# Control of the minimum direct gap of ZnS (P3m1) through the strain along [0001] under uniaxial stress

At what strain along [0001] under uniaxial stress does the minimum direct gap of ZnS (P3m1) come to 2.01 eV, within 0.01 eV? Calculations with PBEsol in GPAW provide the answer. Only a fixed set of settings could be run, namely -3.6, -2.4, -1.2 and 0 %.

My first calculation was made at 0 % and gave 2.09 eV. Since the first result, taken at the outermost setting, was too high, only one direction was left to explore. The next run used -1.2 % and returned 2.08 eV.

The direction was correct, the distance not. At -2.4 %, further along, the result was 2.04 eV. A straight line through the last two runs reaches the target at about -3.3 %. The nearest available setting is -3.6 %, and it gave 2.01 eV. This is within the tolerance, so the search ended there after four runs.